Target: a lattice thermal conductivity at 300 K of 21 W/(m K) for ScGaN2 (R-3m), with a tolerance of 1 W/(m K). The setting to vary is the pressure, and the calculations use PBEsol in VASP. Only the settings 0, 4, 8 and 16 GPa are available, so the search is limited to these values.

At 0 GPa, the first result is 11 W/(m K). The value from the first run, made at the extreme setting, is too low. With only one direction left, we take 4 GPa next. The result is 13 W/(m K).

The linear estimate from the last two runs puts the target near 20.0 GPa. We run at 16 GPa, the closest setting available, and get 20 W/(m K). That is within the tolerance, and the search ends after three runs.